## Identification of a crystal with a prescribed minimum direct gap among crystals of three elements

Calculations with PBE0@PBE in GPAW 26.7.0 are used to find, among 9 crystals of three elements, a crystal whose minimum direct gap equals 2.75 eV to within 0.20 eV. Only one candidate is calculated at a time. The geometries were not relaxed in these calculations but had been optimized earlier with PBEsol.

The following table gives the known mean atomic mass of each candidate.

```json
[
  {"candidate": "SiSnC2", "structure": "R3m", "mean atomic mass (u)": 42.7},
  {"candidate": "Rb2SiF6", "structure": "Fm-3m", "mean atomic mass (u)": 34.8},
  {"candidate": "Au2GeS3", "structure": "Cc", "mean atomic mass (u)": 93.8},
  {"candidate": "LuAlN2", "structure": "P4/mmm", "mean atomic mass (u)": 57.5},
  {"candidate": "Ba2BeO3", "structure": "Cmce", "mean atomic mass (u)": 55.3},
  {"candidate": "LiBeSb", "structure": "P4/nmm", "mean atomic mass (u)": 45.9},
  {"candidate": "NaPN2", "structure": "I-42d", "mean atomic mass (u)": 20.5},
  {"candidate": "Zr3HfS8", "structure": "P-43m", "mean atomic mass (u)": 59.1},
  {"candidate": "Al3GaO6", "structure": "R-3", "mean atomic mass (u)": 24.7}
]
```

Candidates were chosen with reference to earlier results for crystals of three elements, which show that a higher mean atomic mass mostly goes with a smaller minimum direct gap.

For NaPN2, the first candidate, the minimum direct gap is calculated to be 7.05 eV.

This result is too high, so a crystal with a higher mean atomic mass is taken next: Ba2BeO3, with a mean atomic mass of 55.3 u. It gives 5.26 eV.

A crystal with a higher mean atomic mass is required because the result lies above the target. Zr3HfS8, with a mean atomic mass of 59.1 u, is calculated next and gives 2.79 eV.

As this value lies within the tolerance of the target, the search among the crystals was concluded with this candidate.